Selecting a crystal by longitudinal speed of sound from crystals of three elements

Among 15 crystals of three elements, we look for one whose longitudinal speed of sound equals 4.59 km/s, within 0.20 km/s, calculating one candidate after another with PET-OMat-S in UPET. From earlier calculations, the volume per atom of every candidate is already known:

```
candidate          volume per atom (Å³)
NbV3O8 (P2/m)                    11.043
Al2AsP (P-4m2)                   22.151
CaAlIn (Imma)                    24.474
TiTa3Co8 (P3m1)                  12.523
NbMoSi2 (R-3m)                   16.364
ZrTiSi2 (Pmmm)                   16.483
CoNiCu (I4mm)                    11.143
Ru2SiGe (P2_1/m)                 14.330
YSc4N5 (I4/mmm)                  12.235
In3Ni3Sn2 (Pm)                   19.461
Ti2CuIr (P4/mmm)                 14.723
Zn3Te2Se (C222)                  24.765
Co6AgIr (P-6m2)                  12.228
Si2Ge3Pb (P3m1)                  25.319
CaZn2Pd3 (P6/mmm)                18.243
```

For crystals of three elements, earlier results indicate that the volume per atom and the longitudinal speed of sound mostly move in opposite directions. The search therefore picks candidates by their volume per atom. The first candidate is TiTa3Co8, with a longitudinal speed of sound of 5.28 km/s. To bring the result down toward the target, we choose a larger volume per atom: Ti2CuIr with 14.723 Å³, giving 4.94 km/s. From a straight line through the two latest points, the target lies at a volume per atom of about 16.988 Å³. Among the rest, ZrTiSi2 with 16.483 Å³ is closest. It returns 5.71 km/s. Contrary to the rule of thumb, ZrTiSi2 lands further from the target, which shows that the volume per atom is not the only factor. We continue. Since the value is too high, the next choice is In3Ni3Sn2, with a larger volume per atom of 19.461 Å³. The calculation returns 3.45 km/s. A straight line through the last two results puts the target at a volume per atom of about 17.959 Å³. Of the remaining candidates, CaZn2Pd3 comes nearest (18.243 Å³) and gives 4.52 km/s. This meets the target of 4.59 km/s, and the search stops after five runs.